This section describes a search among 15 crystals of space group Imm2 for one whose effective hole mass equals 0.591 mₑ, within 0.040 mₑ. Each candidate is calculated individually with PBE in GPAW.

Values of the minimum direct gap from earlier calculations are available for each candidate and are shown in the table below.

```
candidate   minimum direct gap (eV)
ScAlInN3                       1.89
Na2Bi2SeS3                     0.90
Si7Ge3                         0.86
Si4GeSn                        0.33
MgZn2Te3                       1.45
SiGe2                          0.71
HfGeSn2O8                      1.48
Ge3SnSe2S2                     0.47
Si3Ge3N8                       2.10
AlB2As3                        0.82
Ge5Se2S3                       0.81
Al5Sb2As3                      0.85
CaHfAl2O6                      4.18
GaIn2AsP2                      0.34
ScPb2SbO6                      2.92
```

Earlier results for crystals of space group Imm2 show that those with a larger minimum direct gap mostly have a larger effective hole mass. This relation is used to guide the choice of candidates.

The search begins with Si7Ge3. Its effective hole mass is calculated to be 0.172 mₑ.

The value lies below the target. The search therefore moves to ScAlInN3, whose minimum direct gap of 1.89 eV is larger, and obtains 0.497 mₑ.

Fitting a straight line to the last two points gives a minimum direct gap of roughly 2.19 eV for the target. Among the candidates left, Si3Ge3N8, with 2.10 eV, is closest. Its result is 0.768 mₑ.

After three runs, the workflow stops with no result in the required range. The selection rule, applied to the values computed so far, indicates a minimum direct gap between 1.89 eV and 2.10 eV for the wanted crystal. None of the candidates not yet computed lies in this range. The value closest to it is 0.497 mₑ, obtained for ScAlInN3.